We look for the share of N replaced by As that gives GaN (wurtzite) a lattice parameter c of 5.1590 Å, to within 0.0700 Å. Each run is an r2SCAN calculation in VASP 6.6.1. Only a limited set of settings is available. It consists of 0, 16.7, 66.7, 83.3 and 100 %.

At 16.7 %, the first run gives 5.4060 Å. The result is too high. One run says nothing about direction. So 0 % is tried. The result is 5.1945 Å. Close enough. The target of 5.1590 Å is reached, and the search ends after two runs.